This part looks for a crystal among 12 crystals that contain zirconium whose effective electron mass is 0.759 mₑ, with a tolerance of 0.020 mₑ. Candidates are calculated one after the other with PBEsol, using VASP. From previous calculations, the band gap is known for all of the candidates. These values are collected in the table.

```
candidate,band gap (eV)
ZrHfGe2O8 (P422),3.7
Li4Zr2SiGeO10 (P-4m2),4.5
ZrHfO4 (Pmmm),3.5
ZrHfSi2Ge4O16 (C2/m),1.7
Zr3Si3N8 (C2),1.5
Zr3PbO8 (Cmmm),1.5
Zr3SnO8 (Immm),2.5
SrZrGa2O6 (R32),3.2
Zr3HfO8 (I-42m),4.1
SrZr2SnO6 (Amm2),3.3
Y2ZrO5 (Pnma),3.9
ZrSi3Sn2O12 (P1),2.4
```

Among crystals that contain zirconium, a larger band gap has mostly been found together with a larger effective electron mass in earlier results, so this helped decide which candidate to try next.

The first calculation is for Zr3Si3N8 and gives 0.647 mₑ. Since the result is below the target, a crystal with a larger band gap is chosen next. This is ZrHfSi2Ge4O16, whose band gap is 1.7 eV, and it gives 0.407 mₑ. Here the rule of thumb fails, because the result for ZrHfSi2Ge4O16 moved away from the target. The band gap alone does not decide the outcome, so the search continues. Since the result is below the target, a crystal with a larger band gap is chosen next. This is ZrHfO4, whose band gap is 3.5 eV, and it gives 0.754 mₑ. This is within the tolerance of the target, so this crystal is the one that was looked for.